Setting the effective hole mass of AlPO4 (I-4) through the strain along [110] under uniaxial stress

At which strain along [110] under uniaxial stress does the effective hole mass of AlPO4 (I-4) reach 3.36 mₑ, within 0.05 mₑ? Answered by revPBE calculations in GPAW 26.7.0. Relaxation of the structures was done earlier, with PBEsol. Settings other than -1.2, 0, +1.2 and +2.4 % cannot be run.

First run at 0 %: 3.98 mₑ. The value is above target. One run does not show which way to go, so -1.2 % is tried next, giving 4.31 mₑ. The last two points, joined by a straight line, give about +2.3 %. Closest available is +2.4 %, giving 3.35 mₑ. That meets the target of 3.36 mₑ within tolerance after three runs. Search complete.